# How I picked one of the crystals of space group P-3m1 for its basal-plane thermal expansion coefficient at 300 K

I searched 11 crystals of space group P-3m1 for a basal-plane thermal expansion coefficient at 300 K of 15.3 ×10⁻⁶/K, with a tolerance of 0.4 ×10⁻⁶/K, calculating one candidate at a time with PBEsol in VASP.

Here is the shear modulus for each candidate, taken from earlier calculations:

```
candidate  shear modulus (GPa)
Ti2TaC2N                 213.4
Al3Cu2                    49.9
VMoC2                    201.4
NiCuSb2                   44.2
CdPb2SeS2                 25.0
ZrHf2C3                  182.2
CaCd2As2                  31.9
Sc2GaN3                  116.6
HfTaN2                   208.6
CdPb2Se3                  23.9
Y2O3                      51.5
```

Among crystals of space group P-3m1, a higher shear modulus has mostly gone with a smaller basal-plane thermal expansion coefficient at 300 K in earlier results. I relied on that when picking candidates.

I began with CaCd2As2. Its basal-plane thermal expansion coefficient at 300 K comes out at 12.7 ×10⁻⁶/K. That is too low. The next candidate has a lower shear modulus. It is CdPb2Se3, at 23.9 GPa, and it gives 16.0 ×10⁻⁶/K. Since the value is too high, the next choice is CdPb2SeS2, whose shear modulus is higher at 25.0 GPa. The result is 15.9 ×10⁻⁶/K. Going through my results again, the search rule says the crystal I want should have a shear modulus somewhere from 25.0 GPa to 31.9 GPa. I checked the candidates I haven't run yet, and none of them lands there. The closest value I have is 15.9 ×10⁻⁶/K, for CdPb2SeS2, so I'll leave the search at that.